We look among 8 crystals of space group P4/nmm for a density of 10.601 g/cm³, within 0.200 g/cm³. The density is computed for a single candidate at a time, using r2SCAN in the unnamed plane-wave code.

One property is known from the start: the mean atomic mass. The table lists it for every candidate.

```
candidate	mean atomic mass (u)
MgAu	111
Cr4AlGa	51
YInPt2P	125
LuNiBC	64
LaNbAlPbO6	56
ZrTiCu	68
NiIrGe	108
InCu	89
```

A rule of thumb guides the next pick. In earlier results for crystals of space group P4/nmm, those with a higher mean atomic mass mostly have a higher density.

The first candidate is MgAu. Its density comes out at 9.995 g/cm³. The result is below the target. We turn to a crystal with a higher mean atomic mass: YInPt2P, at 125 u. Its result is 10.619 g/cm³. This is the crystal the search was looking for.